## Finding the strain along [1-100] under uniaxial stress that gives Sr5Bi3 (P6_3/mcm) the wanted volume per atom

This entry searches for the strain along [1-100] under uniaxial stress at which the volume per atom of Sr5Bi3 (P6_3/mcm) is 37.36 Å³, allowing 0.02 Å³. PET-OMAD-S calculations in UPET 0.3.1 supply the values. Runs are possible only at the following settings: 0, +0.75, +1.5 and +2.25 %.

I start at 0 %, which gives 37.20 Å³.

The value so far is too low. Since stretching a crystal usually gives it more volume, the next run moves to +0.75 %, which gives 37.35 Å³. This meets the target of 37.36 Å³ within the tolerance, which ends the search.